Finding the biaxial strain in the (001) plane that gives CaTiO3 (I4/mcm) a chosen in-plane stress

At which biaxial strain in the (001) plane does the in-plane stress of CaTiO3 (I4/mcm) come to 5.6 GPa, within 0.6 GPa? We answer this with PBE calculations in Quantum ESPRESSO. The available settings are -2, -1, +1 and +2 %. No others can be used.

A run at −2 % comes first. It returns −6.4 GPa. The value so far is too low. We know that more stretching needs more tensile stress. The next setting is therefore −1 %. It gives −3.1 GPa.

A linear estimate puts the target at about +1.6 %. The closest setting we can use is +2 %. This yields 5.5 GPa. The result is close enough to 5.6 GPa. No further run is needed.